**A search among films with (010) faces for a wanted value of ionisation energy**

The aim was to find, among 12 films with (010) faces, a crystal whose ionisation energy is 6.6 eV to within 0.1 eV. Each candidate was calculated separately using PBE0@PBE in GPAW. Structural relaxation was carried out separately, with PBEsol, prior to these calculations. Earlier calculations provide the band gap for every candidate, as shown in the following table.

```
candidate	crystal structure	film	band gap (eV)
AlIn2SbP2(010)	Imm2	8.5 Å	1.9
Al3AsP2(010)	Imm2	11.8 Å	2.3
Si2Ge3Sn(010)	Imm2	18.2 Å, H-capped	1.7
MgSiN2(010)	Pna2_1	12.9 Å	5.0
AlGa2AsP2(010)	Cm	7.8 Å	2.6
Ta2O5(010)	Cmmm	19.5 Å	3.4
Al5InN6(010)	C2/m	13.3 Å	2.1
CsI3(010)	Pnma	6.8 Å	3.5
ZrS2(010)	P2_1/c	12.7 Å	2.4
ZnCdF4(010)	Cmmm	14.0 Å	6.0
PbF2(010)	Pnma	7.7 Å	6.4
AlGa2N3(010)	Immm	6.2 Å	2.3
```

For films with (010) faces, previous results indicate that the band gap and the ionisation energy tend to rise together: where the band gap is larger, the ionisation energy is mostly higher as well. This informs the order of candidates.

1. For the first candidate, AlGa2N3(010), the ionisation energy comes out as 5.6 eV.
2. Too low, so Ta2O5(010) was next, as its band gap of 3.4 eV is larger. The result was 7.2 eV.
3. A linear estimate from the last two results points to a band gap near 3.0 eV. The closest remaining candidate is AlGa2AsP2(010), at 2.6 eV, which gives 6.2 eV.

After three runs, the search has not found a suitable crystal. The results and the guiding rule place the wanted band gap between 2.6 eV and 3.4 eV, yet no candidate left to try lies in that interval. The nearest value came from AlGa2AsP2(010), with 6.2 eV.